### Finding the thickness of a film with (11-20) faces at which Ga3AlAs4 (P3m1) reaches a set ionisation energy

I want the thickness of a film with (11-20) faces that brings the ionisation energy of Ga3AlAs4 (P3m1) to 5.631 eV, within 0.020 eV, and I find it through r2SCAN calculations in VASP 6.6.1. The available settings are 4, 6, 8 and 10 Å. I cannot run the calculation at any other value.

The first run, at 10 Å, gives 5.444 eV. Because the first run, at the end of the range, gave a value that was too low, I could only move in one direction. I chose 8 Å and obtained 5.529 eV. Still short of the target, I go further in the same direction, to 6 Å, which gives 5.617 eV. The search is complete after three runs, as the result falls within the tolerance.

All runs described so far are summarized below, listed in the order they were made.

```
thickness (Å)  ionisation energy (eV)
10                              5.444
8                               5.529
6                               5.617
```